**Tuning Ba2LaNbO6 (C2/m) to a wanted density by varying the biaxial strain in the (001) plane**

To find the biaxial strain in the (001) plane that brings the density of Ba2LaNbO6 (C2/m) to 6.40 g/cm³ (within 0.01 g/cm³), I ran a series of PBEsol calculations with VASP. The choice is limited to -3, -2, -1 and 0 %, so any answer has to be one of those.

At -3 % the result is 6.47 g/cm³.

At this point the result is too high. The physics helps here: stretching a crystal usually lowers its density. So -1 % is the sensible next step, and it returns 6.34 g/cm³.

From the last two results, a straight line hits the target at roughly -1.9 %. The nearest setting, -2 %, gives 6.40 g/cm³.

That meets the target within the tolerance, and the search ends here.